In this exercise, we search 10 crystals that contain zinc for one with an effective hole mass of 2.26 mₑ, to within 0.07 mₑ. Each candidate is calculated separately with PW91 in VASP. For the geometry, we used structures that had already been relaxed with PBEsol.

The following table shows the band gap for all candidates, known from earlier calculations.

| candidate | structure | band gap (eV) |
|---|---|---|
| MgZnSi2O6 | R3 | 4.672 |
| MgZn3Cd2O6 | R3 | 0.725 |
| MgZnGe2O6 | R3 | 3.055 |
| ScZn2CuS4 | I-42m | 1.610 |
| Zn2AlCuS4 | I-42m | 1.799 |
| ZnCd3Se4 | P3m1 | 0.681 |
| MgZnSn2O6 | R3 | 2.054 |
| Zn6Cd2SeS7 | P3m1 | 1.398 |
| Mg3Zn5O8 | P3m1 | 1.384 |
| Zn4SiS6 | Cc | 1.711 |

Earlier results tell us something useful here: among crystals that contain zinc, the effective hole mass is mostly larger when the band gap is larger. The choice of candidates follows this trend.

Our first run is for MgZn3Cd2O6, which gives 0.46 mₑ. That is too low, so the next candidate should have a larger band gap: MgZnGe2O6, with 3.055 eV. It gives 2.26 mₑ. That meets the target of 2.26 mₑ within the tolerance, so this is the crystal we wanted.